This workflow looks for the strain along [100] under uniaxial stress that brings the mean nearest-neighbour distance of GaAl3N4 (Pm) to 1.9012 Å, with a tolerance of 0.0005 Å. The calculations use PBE in VASP. Only the settings -3, -2, -1 and 0 % can be computed.

The first run, at −1 %, gives 1.9049 Å. Because stretching a crystal usually moves its atoms apart, and the value so far is too high, the workflow moves to −2 %. This run gives 1.9012 Å. The search is complete after two runs, because this value is within the tolerance.